The aim is to identify, among 12 crystals that contain germanium, a crystal whose formation energy is -1.123 eV/atom within 0.070 eV/atom. Calculations with SevenNet-l3i5 in SevenNet are performed on one candidate at a time. The table below lists the volume per atom of every candidate, taken from earlier calculations.

```
candidate           volume per atom (Å³)
SiGeO4 (I4_1/amd)                   9.50
Ni2SiGe (Pmn2_1)                   12.86
Si6GeSn5 (P31m)                    27.26
ZrGeN2 (R-3m)                      13.47
ScTaGe2O6 (P4/mmm)                 13.00
NiPd3Si3Ge (Pm)                    14.73
Ni6Ir2Si7Ge (Pm)                   12.99
HfGeTe4 (Cmc2_1)                   31.79
ZnCuGe2O6 (R3)                     10.22
GeTeO4 (Cmmm)                      12.06
ZrHf2GeO8 (P-4m2)                  11.20
VAlGe (Fdd2)                       14.56
```

Among crystals that contain germanium, previous calculations indicate that a larger volume per atom generally accompanies a higher formation energy. The search is directed accordingly.

Starting with Ni6Ir2Si7Ge, the calculated formation energy amounts to -0.534 eV/atom. The value lies above the target. The next candidate is therefore SiGeO4, with a smaller volume per atom of 9.50 Å³, and its calculation yields -1.859 eV/atom. According to a straight line through the two most recent results, the target corresponds to a volume per atom of about 11.44 Å³. The candidate closest to this value is ZrHf2GeO8, with 11.20 Å³, and it produces -2.848 eV/atom. The calculation for ZrHf2GeO8 departs from the target rather than approaching it. This indicates that other factors besides the volume per atom play a part. The search goes on. Since the value falls short of the target, the search turns to a crystal with a larger volume per atom, namely Ni2SiGe (12.86 Å³). The result is -0.413 eV/atom. Joining the last two results by a straight line indicates a volume per atom of roughly 12.38 Å³ for the target. The nearest remaining candidate is GeTeO4 (12.06 Å³), which gives -1.128 eV/atom. With this value the search is complete, as this crystal meets the requirement.